**Transverse speed of sound among crystals that contain arsenic**

We look for a transverse speed of sound of 3.00 km/s, within 0.04 km/s, among 10 crystals that contain arsenic. Each candidate gets its own PET-OMAD-S calculation in UPET. Each candidate's mean atomic mass is already available. The table shows it:

| candidate | structure | mean atomic mass (u) |
|---|---|---|
| Al3SbAsP | P3m1 | 51.43 |
| LiBeAs | P4/nmm | 30.29 |
| AlIn4BAs6 | P3m1 | 78.88 |
| Al4Sb3As | I-42m | 68.52 |
| AlIn2SbAs2 | Imm2 | 88.04 |
| Al2In2SbAs2P | Amm2 | 73.27 |
| Au3As | Cu3Au type | 166.46 |
| In2SbAs | P-4m2 | 106.58 |
| TiAs | NiAs type | 61.39 |
| In2AsP | I-42d | 83.88 |

Earlier work on crystals that contain arsenic links mean atomic mass to transverse speed of sound. A higher mean atomic mass mostly comes with a lower transverse speed of sound. The choice of candidates follows this.

1. In2AsP is calculated first and gives 2.34 km/s.
2. Since the result is too low, the next choice is TiAs, with a lower mean atomic mass of 61.39 u. The calculation gives 3.03 km/s.

Its result meets the target of 3.00 km/s. This crystal is the answer.